Static permittivity of Mg2GeSnP4 (I-4) as a function of share of P replaced by As

For Mg2GeSnP4 (I-4), the share of P replaced by As is varied until the static permittivity is within 0.05 of 11.08. The runs use r2SCAN in the unnamed code. Results can be obtained for 0, 25, 50 and 75 %, and for no setting in between or beyond.

A first run at 0 % yields 10.69. Starting from an extreme setting gave a value that is too low. That leaves settings on one side only, and the next run, with 25 %, gives 11.05. This meets the target within the tolerance. The search ends after two runs.